**Reaching a set minimum direct gap in Mg2Ge (antifluorite) by varying the thickness of a film with (111) faces**

The question is which thickness of a film with (111) faces gives Mg2Ge (antifluorite) a minimum direct gap of 1.325 eV, to within 0.008 eV. I answered it with HSE06@PBE calculations in GPAW. Geometries come from an earlier relaxation with r2SCAN. Runs are only available at 3.7, 7.3, 11 and 14.7 Å.

Starting at 14.7 Å: 1.379 eV. The value from the first run, at the edge of the available settings, is too high. That leaves one direction only, and 7.3 Å gives 1.320 eV. That meets the target of 1.325 eV within the tolerance, so no further runs are needed.